This exercise looks for a shear modulus of 105 GPa, within 4 GPa, among 14 crystals of the NiAs type. Candidates are run one after the other with PET-OMAD-S in UPET.

The following table gives the formation energy of the candidates, taken from earlier calculations.

| candidate | formation energy (eV/atom) |
|---|---|
| GaAs | −0.0237 |
| MoP | −0.6720 |
| AlAs | −0.2616 |
| InN | 0.3178 |
| VN | −1.2980 |
| GaN | −0.0412 |
| ZrSi | −0.5437 |
| AlSb | 0.0175 |
| CdAs | 0.1616 |
| AlRu | −0.3599 |
| TiS | −1.6044 |
| InAu | −0.2194 |
| NbP | −1.0379 |
| MgS | −1.4691 |

Within crystals of the NiAs type, earlier results show that the shear modulus is mostly lower when the formation energy is higher. Candidates are chosen with this in mind. Starting with AlSb, we get 17 GPa. Since the value is below the target, the next choice is NbP, whose formation energy is lower at −1.0379 eV/atom. The result is 104 GPa. This crystal meets the target of 105 GPa, and the search stops here.